At which biaxial strain in the (0001) plane does BN (P6_3/mmc) reach a volume per atom of 8.92 Å³, within 0.04 Å³? LDA calculations in GPAW 26.7.0 answer this. The search is restricted to the settings -2, -1, 0, +1 and +2 %.

A first run at 0 % yields 8.70 Å³. So far the value is too low, and stretching a crystal usually gives it more volume. This points to +2 %, giving 9.07 Å³.

A linear estimate puts the target at about +1.2 %, so +1 % is next and gives 8.89 Å³. This lies within the tolerance. Done after three runs.